The task is to identify, from 13 crystals of space group Amm2, a crystal whose mean nearest-neighbour distance equals 2.1508 Å within 0.0400 Å. I proceed candidate by candidate, calculating the mean nearest-neighbour distance with r2SCAN in VASP.

For each candidate the mean atomic mass is already known. It is listed in the following table.

```
candidate      mean atomic mass (u)
KSnI2Br                          98
HfTa3Si8                         79
Ba2Zr4SnPbO12                    58
SnH5CI3N2                        45
ScZr5VTe2                        90
TiNiSi4                          36
Mo3B2C                           54
ZnCd3Te2Se2                     102
B4SbP3                           32
Zn2Cu4GeSnSe8                    76
Si3Ge2SnC2                       47
Zn4AlGaAg2Se8                    75
Hf3Nb5C7N                        69
```

Earlier results for crystals of space group Amm2 show that those with a higher mean atomic mass mostly have a larger mean nearest-neighbour distance. I use this to guide the choice of the next candidate. For B4SbP3, the first candidate, I obtain 1.9909 Å. This is too low, so I turned to a crystal with a higher mean atomic mass: SnH5CI3N2, whose mean atomic mass is 45 u. It gives 1.6894 Å. With SnH5CI3N2 the value went the wrong way, against the expected tendency. Clearly the mean atomic mass does not settle the matter alone, and the search goes on. As the value is too low, I went on to Zn4AlGaAg2Se8, whose mean atomic mass of 75 u is higher. The calculation gives 2.4462 Å. A linear estimate from the last two results places the target near a mean atomic mass of 63 u. The closest remaining candidate is Ba2Zr4SnPbO12 (58 u), which gives 2.1632 Å. Ba2Zr4SnPbO12 meets the target of 2.1508 Å with 2.1632 Å, after four runs.